For AlGaBP3 (C222_1), the band gap is to be brought to 1.16 eV, within 0.01 eV, by choice of shear strain between [010] and [001]. Each run is a calculation with PBE in Quantum ESPRESSO. The calculations are restricted to the settings 0, +1.5, +3 and +4.5 %.

A first calculation at 0 % returns 1.23 eV. The first run, made at the end of the available range, gave too high a value. This leaves the settings on one side only. Of these, +3 % is next, and it yields 1.16 eV. The tolerance is met, so no further run is needed.